So, for ScAs (rock salt): which share of Sc replaced by La brings its bulk modulus to 92.62 GPa, to within 1.00 GPa? We'll work it out with PBEsol, using Quantum ESPRESSO 7.5. The runs are limited to 0, 25, 50 and 100 %, with nothing in between.

Starting at 50 %, we get 76.00 GPa. We're under the target. To see which way things go, we try 25 %, and that gives 81.58 GPa. Right direction, not enough. Next we try 0 %, further along, and get 93.31 GPa. This is close enough to 92.62 GPa, within the tolerance, so the search is done after three runs. Interpolated between the runs, the setting for exactly 92.62 GPa would be around 1.5 %.